This section looks for the share of Cl replaced by F that gives NaCl (rock salt) a band gap of 5.64 eV, within 0.06 eV. All runs use WC in Elk. The structures used here come from an earlier relaxation with PBEsol. Calculations are available only at 0, 25, 50, 75 and 100 %.

A first calculation at 25 % yields 5.06 eV. The target is higher than this. To learn which way to go, a second run is made at 50 %. It yields 5.26 eV. A straight line through the last two runs reaches the target at about 97 %. The nearest available setting is 100 %. It gives 6.28 eV. A linear estimate gives about 69 %. The run is made at 75 %, as close as the settings allow. The result is 5.60 eV. The target of 5.64 eV is reached within the tolerance. The search ends after four runs.